RbLaS2 (R-3m): biaxial strain in the (0001) plane required for a given density

We seek the biaxial strain in the (0001) plane that brings the density of RbLaS2 (R-3m) to 3.95 g/cm³, within 0.01 g/cm³, using PET-OMat-S calculations in UPET 0.3.1. Only the settings -2, -1, 0, +1 and +2 % are available for calculation.

The first run is at 0 % and gives 3.85 g/cm³. It is known that stretching a crystal usually lowers its density. With the value too low, the search moves to -2 %, which gives 3.95 g/cm³. That meets the target of 3.95 g/cm³ within the tolerance, so no further run is needed.